Our question: at what biaxial strain in the (010) plane does the band gap of Ta2O5 (C2/c) reach 3.070 eV, within 0.010 eV? We answer it with PBEsol calculations in Quantum ESPRESSO. Runs are possible at 0, +0.75, +1.5 and +2.25 %, and at no other setting.

First try: 0 %. This gives 3.142 eV. We started at the extreme setting. The value was too high. So we can only move in one direction, and +0.75 % comes next. It gives 3.065 eV. That meets the tolerance. No further runs are needed. We can go one step further on paper. Interpolating between runs, 3.070 eV exactly would come at about +0.701 %.